Search among crystals that contain aluminium for a target band gap

The target is a band gap of 2.607 eV, within 0.200 eV. The candidates are 10 crystals that contain aluminium. Each run uses PBE0 in VASP on one candidate. Before these calculations, all structures were relaxed with PBEsol.

Each candidate appears below with its known mean atomic mass.

| candidate | structure | mean atomic mass (u) |
|---|---|---|
| Al2In3As5 | Imm2 | 77.30 |
| AlF3 | ReO3 type | 20.99 |
| Al7SbAs2P4 | Cm | 41.74 |
| ScAlGaN3 | Cm | 30.61 |
| Al6Sb2AsP3 | C2 | 47.77 |
| ScAl2N3 | P3m1 | 23.49 |
| ScAlInN3 | Cm | 38.13 |
| AlIn3P4 | P-4m2 | 61.92 |
| Al4As3P | Pmm2 | 45.46 |
| Al3GaO6 | R-3 | 24.67 |

Within crystals that contain aluminium, the band gap is mostly smaller where the mean atomic mass is higher. This rule from earlier results directs the search.

The first run is for ScAl2N3. It gives 4.941 eV. The target is lower than this. A higher mean atomic mass is needed. ScAlInN3, with 38.13 u, yields 3.862 eV. Too high a value calls for a higher mean atomic mass. The next candidate is Al6Sb2AsP3, at 47.77 u. The result is 2.273 eV. The straight line through the last two results points to a mean atomic mass of about 45.74 u. The next candidate is Al4As3P, at 45.46 u. Its value is 2.667 eV. This value is close enough to the target. No further crystal is checked.